Using the unnamed code at the PBE level, we calculate the effective electron mass of 9 crystals of space group Pmm2 one at a time until a value of 0.298 mₑ, within 0.020 mₑ, is found. The table below gives the minimum direct gap of each candidate, taken from previous calculations.

```
candidate,minimum direct gap (eV)
Zr2HfTiO8,2.30
Zr2HfSnO8,2.44
SrCaZr2O6,3.65
BaSrZr2O6,3.54
Zn2Cd2TeSe3,0.39
Ba2ZrTiO6,2.77
B4SbAs2P,0.82
MgZn2Se3,1.51
SrHgPCl,0.82
```

Among crystals of space group Pmm2, previous calculations show that a larger minimum direct gap generally accompanies a larger effective electron mass. The selection is informed by this correlation. We begin with Zr2HfTiO8, for which the effective electron mass is 1.297 mₑ. As this exceeds the target, a crystal with a smaller minimum direct gap is chosen next: Zn2Cd2TeSe3, with 0.39 eV, which gives 0.061 mₑ. With the value too low, a larger minimum direct gap is sought, and B4SbAs2P (0.82 eV) is selected. It returns 0.303 mₑ. The target is reproduced within the tolerance, and this crystal is accordingly selected.